## Screening films that contain calcium for a target ionisation energy

Target: an ionisation energy of 6.026 eV, within 0.200 eV. Candidates: 14 films that contain calcium. Method: PBEsol in the unnamed plane-wave code, one candidate at a time.

Below is the band gap for each candidate. These values come from earlier calculations.

| candidate | crystal structure | film | band gap (eV) |
|---|---|---|---|
| Ca2BrCl3(11-20) | P-6m2 | 4.7 Å | 4.73 |
| CaWO4(101) | I4_1/a | 9.5 Å | 4.31 |
| CaZnO2(11-20) | R-3m | 8.0 Å | 1.37 |
| SrCaSbI(110) | P4/mmm | 16.5 Å | 0.21 |
| CaZrS3(010) | Pnma | 5.5 Å | 1.70 |
| SrCaZn4P4(010) | C2/m | 8.0 Å | 1.25 |
| CaSO4(100) | Cmcm | 3.5 Å | 5.19 |
| Ca2Ti2MnO8(110) | C2/m | 5.2 Å | 1.64 |
| SrCaTe2(110) | P4/mmm | 19.4 Å | 1.57 |
| Sr2Ca2Bi2O(100) | Imm2 | 9.6 Å | 0.27 |
| Ca6Pb4S5F10(11-20) | – | 10 Å, Pb at the surface | 2.26 |
| Ca4Bi2O(100) | I4/mmm | 9.4 Å | 0.24 |
| CaF2(311) | fluorite | 11.4 Å | 5.86 |
| CaAgSb(010) | Pnma | 9.1 Å | 0.37 |

For films that contain calcium, earlier results link the two properties. Those with a larger band gap mostly have a higher ionisation energy. The next candidate is chosen on this basis.

1. We start with Ca4Bi2O(100). It gives 3.063 eV.
2. The result is below the target. Next is CaWO4(101), whose band gap is larger, at 4.31 eV. It gives 6.144 eV.

The search is complete. This is the crystal it was looking for.